One at a time, 14 crystals that contain tin are calculated with PBEsol in VASP until one has an elastic constant C11 of 179.2 GPa, within 8.0 GPa.

The volume per atom of every candidate is already known from earlier calculations. The values are these.

```
candidate                   volume per atom (Å³)
NiSn (P6/mmm)                             16.820
YTiSn (P4/nmm)                            23.258
CdAg2SnTe4 (I-42m)                        32.830
Na2BeSnSe4 (I-42m)                        26.081
CsSnCl3 (cubic perovskite)                33.496
Au3Sn (I4/mmm)                            18.467
NaTiSnBiO6 (R3)                           12.236
SnO (rock salt)                           15.967
CdSnO2 (I4mm)                             17.998
NiAuSn4 (P4/mmm)                          22.311
SrTi2SnO6 (Fm-3m)                         11.855
ScCuSn (half-Heusler)                     19.388
SiSn2O4 (spinel)                          13.730
VFe2Sn (Heusler)                          12.844
```

In earlier results for crystals that contain tin, the elastic constant C11 was mostly lower where the volume per atom was larger. This rule, limited to crystals that contain tin, informs the selection. The search starts with Na2BeSnSe4, whose elastic constant C11 comes out at 43.5 GPa. Below the target, so the search moves to a smaller volume per atom. SiSn2O4, with 13.730 Å³, gives 182.8 GPa. The crystal matches the target of 179.2 GPa, so no further crystals need checking.